To pin down the biaxial strain in the (001) plane at which Sc5In2N7 (C2/m) had a density of 5.826 g/cm³, within 0.009 g/cm³, a series of PBEsol runs was made in VASP. Only a fixed set of settings was available for the simulations: -2.25, -1.5, -0.75 and 0 %.

The search began at 0 %, which gave 5.650 g/cm³. The value so far was too low. Since stretching a crystal usually lowers its density, the next run used -1.5 %, which gave 5.771 g/cm³.

A linear estimate from the last two runs put the target near -2.18 %, so the run was made at -2.25 %, the closest setting available. It gave 5.832 g/cm³. That settled it. The result lay within the tolerance, and three runs had been enough.